Searching crystals that contain zinc for a target transverse speed of sound

The task is to find a crystal with a transverse speed of sound of 1.610 km/s, within 0.060 km/s, among 16 crystals that contain zinc. Calculations run one by one with MACE-MPA-0 in MACE.

The following table gives the volume per atom of each candidate. All values come from earlier calculations.

| candidate | volume per atom (Å³) |
|---|---|
| Mg2Zn2HgO5 (R3m) | 13.3 |
| Zn4Cd2Te3S3 (Cm) | 26.7 |
| ZnO (zinc blende) | 12.4 |
| ZnAl6In3 (P1) | 20.4 |
| Zn4Te2SeS (R3m) | 25.9 |
| HfZnO3 (R-3c) | 12.1 |
| Zn4CuO5 (Imm2) | 12.4 |
| ZnCdHgTe3 (Cm) | 34.4 |
| ZnGeSn2O6 (R3) | 12.6 |
| MgZn3Cd4O8 (P1) | 14.5 |
| MgZnCd2Se2S2 (P3m1) | 25.9 |
| Zn4CdO5 (Imm2) | 13.2 |
| ZnHgSe2 (Pna2_1) | 27.0 |
| Zn2Cd4Se5S (P3m1) | 27.3 |
| ZnCo4Ge3 (R3) | 12.4 |
| MgHf4ZnO10 (Amm2) | 13.7 |

Guide for this search: among crystals that contain zinc, those with a larger volume per atom mostly have a lower transverse speed of sound. This comes from earlier results.

Candidate 1 is ZnGeSn2O6. The calculated transverse speed of sound is 2.734 km/s. Too high. So the next pick has a larger volume per atom. Zn2Cd4Se5S, with 27.3 Å³, gives 1.794 km/s. That is too high. Next comes a crystal with a larger volume per atom: ZnCdHgTe3, at 34.4 Å³. It gives 1.563 km/s. This is the crystal that was looked for. The search ends here.